Which strain along [010] under uniaxial stress brings the volume per atom of PdPtSi2 (Pmn2_1) to 15.211 Å³? We accept results within 0.009 Å³. Each run is done with CP2K at the PBE level. Runs can be done at -1, 0, +1 and +2 % and nowhere else. Any answer has to come from one of these settings.

Starting point: +1 %. This gives 15.321 Å³. The search stands at a value that is too high. It is known that stretching a crystal usually gives it more volume. Following that, the next setting is 0 %. It gives 15.265 Å³. A straight line through the last two points hits the target near -1.0 %. Running at -1 %, the closest setting, gives 15.206 Å³. That is within the tolerance of the target. The search ends here.

All runs from this page are collected here. They appear in the order they were made.

| strain (%) | volume per atom (Å³) |
|---|---|
| 1 | 15.321 |
| 0 | 15.265 |
| -1 | 15.206 |